This section searches 10 crystals of space group P4/mmm for one whose density is 10.7 g/cm³, within 0.2 g/cm³. Each candidate is calculated separately with PBE+rVV10L in VASP. The table below lists each candidate together with its mean atomic mass, which is already known.

| candidate | mean atomic mass (u) |
|---|---|
| NbVC2 | 41.97 |
| Sr2TiSnO6 | 43.78 |
| HfNbCN | 74.35 |
| Co6NiPt | 75.92 |
| NaSc2AgTe2Se2 | 79.24 |
| KLaHf2O6 | 63.10 |
| NaGaO2 | 31.18 |
| HfSnSe4 | 102.18 |
| KHf2BiO6 | 70.11 |
| Ca2FeCuO4 | 32.94 |

For crystals of space group P4/mmm, a higher mean atomic mass has in earlier results usually been accompanied by a higher density. The next candidate was selected accordingly.

The first candidate is Co6NiPt, with a calculated density of 11.0 g/cm³.

Since the result is too high, HfNbCN is chosen next for its lower mean atomic mass of 74.35 u. Its calculated value is 10.7 g/cm³.

As the result lies within the tolerance, the search ended with this crystal.